**Searching crystals that contain gallium for a given estimated Vickers hardness**

Task: among 9 crystals that contain gallium, identify one whose estimated Vickers hardness is 3.97 GPa to within 0.20 GPa. The estimated Vickers hardness is obtained with LDA calculations in CP2K 2026.2, one crystal at a time. The following table lists the volume per atom for each candidate, taken from earlier calculations.

```
candidate           volume per atom (Å³)
GaIn3Sb2As2 (Pmm2)                  29.2
Al3Ga3SbAs5 (P3m1)                  23.2
Al2Ga2SbAs3 (Pm)                    23.6
GaAlP2 (R3m)                        20.1
AlGa2SbP2 (P3m1)                    22.4
AlGa3P4 (P-4m2)                     19.8
AlGa2As3 (P3m1)                     22.2
AlGaIn2Sb4 (R3m)                    30.9
Al2GaSb3 (P3m1)                     28.2
```

For crystals that contain gallium, earlier results show the estimated Vickers hardness is mostly lower where the volume per atom is larger. That points the way. The calculation for AlGa2SbP2, taken first, gives 6.29 GPa. Above target, so the next candidate has a larger volume per atom. This is Al2GaSb3, at 28.2 Å³, giving 4.98 GPa. Since the value exceeds the target, we choose a larger volume per atom: AlGaIn2Sb4 (30.9 Å³), which gives 3.92 GPa. We have found the crystal matching 3.97 GPa, after three runs.